We search for the pressure that brings the lattice parameter c of Si3GeC2 (C222) to 4.7211 Å, with a tolerance of 0.0040 Å. Each run uses PBEsol in GPAW. The calculations can be set up for the following settings and no others: 0, 3, 6 and 9 GPa.

A first run at 0 GPa returns 4.7804 Å. It is known that pressure usually shortens the lattice parameters. The value so far is too high, so the next run uses 3 GPa, with a result of 4.7510 Å. A straight line through the last two runs reaches the target at about 6.1 GPa. The nearest available setting is 6 GPa, which gives 4.7236 Å. This meets the target of 4.7211 Å within the tolerance, and the search stops.